We have 10 crystals of space group R-3m, and we want to find one with a minimum optical phonon frequency of 131.0 cm⁻¹, within 5.0 cm⁻¹. The minimum optical phonon frequency is calculated with r2SCAN in the unnamed code, one candidate at a time. Before we begin, it helps to look at the bulk modulus of each candidate. The values come from earlier calculations and are shown below.

| candidate | bulk modulus (GPa) |
|---|---|
| ZrAlC2 | 204.1 |
| ZrTaSi2 | 138.9 |
| Nb2W3 | 256.3 |
| K4BrCl3 | 18.3 |
| SnB3 | 134.3 |
| TiTaGe2 | 137.2 |
| GaAgO2 | 160.3 |
| ScInTe2 | 34.2 |
| LiCoO2 | 164.3 |
| In2AsP | 78.0 |

Earlier calculations on crystals of space group R-3m show a trend that guides our choice: crystals of this kind with a higher bulk modulus mostly have a higher minimum optical phonon frequency.

1. We start with ZrTaSi2, whose minimum optical phonon frequency comes out as 138.6 cm⁻¹.
2. To bring the value down, a crystal with a lower bulk modulus is needed. SnB3, with a bulk modulus of 134.3 GPa, gives 138.2 cm⁻¹.
3. The result is above the target. Moving to a lower bulk modulus leads to In2AsP, whose bulk modulus is 78.0 GPa. The calculation gives 85.4 cm⁻¹.

The search has now run its course without finding the crystal it was looking for. Based on the results and the rule we followed, the bulk modulus of that crystal should lie between 78.0 GPa and 134.3 GPa. The remaining candidates all lie outside this range. For reference, the closest result was that of SnB3, at 138.2 cm⁻¹.